### Crystals that contain oxygen screened by density

The aim was to find which of 11 crystals that contain oxygen had a density of 4.5 g/cm³, within 0.1 g/cm³. The density was calculated with mBEEF in VASP, one candidate at a time. The candidates and their known values of mean atomic mass were as follows.

```
candidate,structure,mean atomic mass (u)
TiSiO4,I-4m2,23
TaNbBi2O8,P2,68
Ba2SrO3,Cmcm,68
KNbO3,R3m,36
KTaO3,cubic perovskite,54
HfSiO4,I4_1/amd,45
MnAlCdAgO4,I-4,46
Mg3FeO4,Pm-3m,24
LiTaO3,R3c,47
RuO2,rutile,44
Y2O3,P-3m1,45
```

The choice of candidates followed earlier results for crystals that contain oxygen, in which a higher mean atomic mass mostly came with a higher density. Calculation began with RuO2, whose density came out at 7.1 g/cm³. A result that high called for a lower mean atomic mass. The next candidate, TiSiO4, with a mean atomic mass of 23 u, gave 3.9 g/cm³. A straight line through the last two results put the target at a mean atomic mass of about 27 u. Of the remaining candidates, Mg3FeO4 (24 u) came nearest and gave 4.2 g/cm³. Since the value was below the target, the search moved to a higher mean atomic mass with KNbO3, at 36 u, which gave 4.5 g/cm³. With this result, the crystal that had been sought was found after four runs.